The aim is to identify the biaxial strain in the (0001) plane for which WMoN2 (P3m1) exhibits a density of 12.350 g/cm³ within 0.030 g/cm³. The calculations employ PBEsol as implemented in VASP. Runs could be performed exclusively at 0, +1, +2 and +3 %, and no intermediate settings were considered.

At +2 %, the first result is 12.524 g/cm³. The value obtained so far is too high. Since stretching a crystal usually lowers its density, the next run used +3 %, which gave 12.352 g/cm³. The value thus meets the target of 12.350 g/cm³ within the stated tolerance, and the search ends here after two runs.